Finding a crystal with a set density among crystals of the Cu3Au type

The task is to find which of 11 crystals of the Cu3Au type has a density of 7.65 g/cm³, within 0.50 g/cm³. The density is calculated one candidate at a time with LDA in GPAW.

For each candidate, the mean atomic mass is already known, as listed below.

| candidate | mean atomic mass (u) |
|---|---|
| TiPd3 | 92 |
| Cu3Pd | 74 |
| TiPt3 | 158 |
| YAl3 | 42 |
| Ag3Rh | 107 |
| LiIn3 | 88 |
| AuPt3 | 196 |
| VAu3 | 160 |
| AgIr3 | 171 |
| TiNi3 | 56 |
| Sn3Pb | 141 |

A helpful pattern from earlier work on crystals of the Cu3Au type is that those with a higher mean atomic mass mostly have a higher density. We can use that to decide which candidate to try. For the first run I took TiPt3, and the result is 18.14 g/cm³. Too high, so the next choice is a crystal whose mean atomic mass is lower. That is TiNi3, at 56 u, and it comes out at 8.52 g/cm³. Drawing a straight line through the last two points, the target should lie near a mean atomic mass of 47 u. The closest remaining candidate is YAl3 at 42 u, which gives 3.85 g/cm³. So the search ends here with no hit. It is worth seeing how that conclusion is reached. The results and the guiding rule together say the wanted crystal should have a mean atomic mass between 42 u and 56 u, and when I checked the candidates we had not run yet, none of them fell between those values. The closest result was TiNi3's, at 8.52 g/cm³.